Here the pressure is varied until the calculated lattice parameter c of RuAs2 (Pnnm) lies within 0.0030 Å of 2.9301 Å. All runs use PET-OMat-S+D3(BJ) in UPET 0.3.1. No runs can be made between the listed settings, which are 0, 2, 4 and 6 GPa.

A first calculation at 0 GPa yields 2.9705 Å.

The value obtained so far is too high. Because pressure usually shortens the lattice parameters, the search moves to 2 GPa, which gives 2.9530 Å.

The linear estimate from the last two runs is about 4.6 GPa. Taking the nearest available setting, 4 GPa, the calculation gives 2.9367 Å.

The direction of the last step was right but its size was too small, so 6 GPa is tried next and gives 2.9213 Å.

Between 4 GPa and 6 GPa, two neighbouring settings, the result crosses the target of 2.9301 Å, although neither run lands within the tolerance. The workflow reports 4 GPa as the closest, with 2.9367 Å, and notes that interpolating linearly between the two results gives about 4.9 GPa.